This entry identifies which of 12 crystals of space group Im-3m has a volume per atom of 41.4 Å³, within 1.0 Å³. It calculates the volume per atom for one candidate at a time with PBE in the unnamed plane-wave code.

Below, the table shows the mean atomic mass of each candidate, available beforehand.

```
candidate  mean atomic mass (u)
PdGe4                        79
InSb4                       120
K                            39
Lu3HfBe4                     92
SiS3                         31
Ti3Al4Ni                     39
TeO4                         38
Sr4Ir                       109
As                           75
GaH6                         11
ZnS3                         40
Be4Te                        33
```

For crystals of space group Im-3m, earlier results link a higher mean atomic mass to a larger volume per atom in most cases. The choice of the next candidate follows this trend.

The first candidate is PdGe4. Its volume per atom is 21.2 Å³.

Since the value lies below the target, the search picks Sr4Ir, whose mean atomic mass of 109 u is higher. It gives 40.7 Å³.

The search ends here, after two runs, with this crystal as the answer.